# Which of the crystals of space group P4/mmm that contain bromine has the wanted Young's modulus?

Using UPET with PET-MAD-S 1.6, candidates from 9 crystals of space group P4/mmm that contain bromine are calculated one by one until the Young's modulus matches 31.0 GPa within 0.7 GPa.

Earlier calculations give the formation energy of each candidate, listed in the table below.

| candidate | formation energy (eV/atom) |
|---|---|
| SrLi4Se2Br2 | -1.6987 |
| NaLiBr2 | -1.8460 |
| SrCaAsBr | -1.7845 |
| Rb2CdPbBr6 | -1.5225 |
| LaSc2S4Br | -2.1626 |
| K2IBr | -1.9077 |
| NaSnBr2F | -1.5686 |
| NaAgBr2 | -1.2328 |
| Cs2LiAsBr6 | -1.4659 |

Among crystals of space group P4/mmm that contain bromine, earlier results show that a higher formation energy mostly goes with a lower Young's modulus. We use this to choose the next candidate.

As a first candidate, LaSc2S4Br gives 41.8 GPa. Since the result is too high, we pick a crystal with a higher formation energy, namely K2IBr (-1.9077 eV/atom), and get 32.7 GPa. Drawing a straight line through the last two results gives a formation energy of about -1.8601 eV/atom. The closest remaining candidate is NaLiBr2, at -1.8460 eV/atom, which gives 36.9 GPa. Contrary to the rule of thumb, the result for NaLiBr2 lies further from the target, which shows that formation energy is not all that matters. We carry on. With the value above the target, SrLi4Se2Br2 is chosen for its higher formation energy of -1.6987 eV/atom. It yields 31.3 GPa. This crystal matches the target of 31.0 GPa within the tolerance, so it is the one we were looking for.